The goal is the biaxial strain in the (001) plane that brings the strain normal to the plane of BeTe (zinc blende) to −1.246 %, within 0.100 %. We calculate with PBEsol in Quantum ESPRESSO 7.5. The data set contains runs at -1.6, -0.8, +0.8 and +1.6 % only.

The search begins at −1.6 %, which gives 1.267 %.
So far the result is too high. Because a crystal that is stretched in a plane usually gets thinner across it, the next run uses +0.8 % and obtains −0.647 %.
From a linear estimate through the last two points, the target lies near +1.55 %. We take +1.6 %, the nearest setting, and get −1.306 %.
This value falls within the tolerance of the target, so the search ends here after three runs.